# FeB2 (P6/mmm): setting the maximum atomic spin moment by adjusting the strain along [0001] under uniaxial stress

The question was at which strain along [0001] under uniaxial stress the maximum atomic spin moment of FeB2 (P6/mmm) reaches 0.630 μB, to within 0.004 μB. I've tried to answer it with PBEsol calculations in VASP 6.6.1. I should mention that I'm limited to -2.4, -1.2, 0, +1.2 and +2.4 %, and runs at any other setting aren't possible.

At 0 %, the starting point, the result was 0.604 μB.

That is below the target. To see which way the value moves, a second run was needed, and at −1.2 % it gave 0.575 μB.

Fitting a straight line to the last two runs points to about +1.1 %. The run at +1.2 %, as close to that as the settings allow, gave 0.622 μB.

Still short of the target, though heading the right way, so I pushed on to +2.4 % and got 0.643 μB.

None of the available settings gets within the tolerance. The target of 0.630 μB sits between the results for +1.2 % and +2.4 %, adjacent settings, and the better of them is +1.2 % with 0.622 μB. A linear interpolation suggests the target would be reached at about +1.7 %.

In case it's useful, here is the full set of runs, in the order they were done.

```
strain (%)  max. spin moment of an atom (μB)
0                                      0.604
−1.2                                   0.575
1.2                                    0.622
2.4                                    0.643
```